# The minimum direct gap of In2O3 (R-3c) as a function of biaxial strain in the (0001) plane

At which biaxial strain in the (0001) plane does the minimum direct gap of In2O3 (R-3c) reach 0.66 eV, within 0.02 eV? This is answered here by calculations with PBEsol in SIESTA 5.4.2. For reference, the available settings are 0, +1.2, +2.4 and +3.6 %, and no others.

The search starts at 0 %, with a result of 1.00 eV.

A value above the target at the outermost setting leaves settings on one side only. The next, +2.4 %, yields 0.82 eV.

A straight line through the last two runs reaches the target at about +4.5 %. The nearest available setting is +3.6 %, which gives 0.66 eV.

The value is now close enough to 0.66 eV, and the search ends after three runs.